Which of 12 crystals of three elements has a volume per atom of 9.7 Å³, within 0.4 Å³? The volume per atom is calculated for one candidate at a time with PBEsol in VASP 6.6.1.

Each candidate's mean atomic mass is already available, as listed here.

```
candidate,structure,mean atomic mass (u)
TaInPt,half-Heusler,163.6
MnNi3Pt2,P4/mmm,103.5
Zn5SnS6,P3m1,53.2
HfTa5C6,P-3m1,96.3
GeSnPb2,R3m,151.4
TiNbO4,R-3m,34.1
MnGeO3,R3c,35.1
Zn5TeS4,R-3m,58.3
CrFe2Si,Heusler,47.9
Ta2CoO6,C2/m,57.4
AgPt3B,P6/mmm,140.8
BaSrO4,Cmmm,48.2
```

For crystals of three elements, previous calculations show a trend: the mean atomic mass and the volume per atom mostly rise together. A higher mean atomic mass therefore suggests a larger volume per atom. The first candidate is MnNi3Pt2, with a volume per atom of 12.5 Å³. This is too high, so a crystal with a lower mean atomic mass is next: HfTa5C6, with 96.3 u. It gives 11.1 Å³. The result is above the target. We turn to Zn5TeS4, whose mean atomic mass is lower at 58.3 u, and obtain 17.1 Å³. The calculation for Zn5TeS4 moved away from the target. The mean atomic mass is therefore not the only guide, but the search goes on. Since the value exceeds the target, TiNbO4 follows, with a lower mean atomic mass of 34.1 u. It yields 9.7 Å³. That settles the search: this crystal is the one wanted.